Goal: find the biaxial strain in the (0001) plane that gives GeBi4Te7 (P-3m1) a volume per atom of 32.7 Å³, to within 0.1 Å³. Method: rev-vdW-DF2 in Quantum ESPRESSO. The available settings are -3, -1.5, 0, +1.5 and +3 %. No other values can be run.

Starting at 0 % gives 33.6 Å³. The value so far is too high. Since stretching a crystal usually gives it more volume, the next setting is -1.5 %. It gives 33.1 Å³. The last two runs define a straight line. It meets the target at roughly -2.7 %. At -3 %, the nearest setting, we get 32.7 Å³. This meets the target of 32.7 Å³. The search took three runs.